CdS (wurtzite): adjusting the thickness of a film with (10-10) faces to set the surface energy

To find the thickness of a film with (10-10) faces at which CdS (wurtzite) has a surface energy of 0.321 J/m² (within 0.001 J/m²), I ran PBE calculations in VASP 6.6.1. We can run the calculations at 3.6, 7.3, 10.9 and 14.6 Å and at no other setting.

Starting at 7.3 Å, the result is 0.306 J/m².

Too low, and one result says nothing about the direction. The next run, at 14.6 Å, gives 0.321 J/m².

That meets the target within the tolerance, and the search ends there.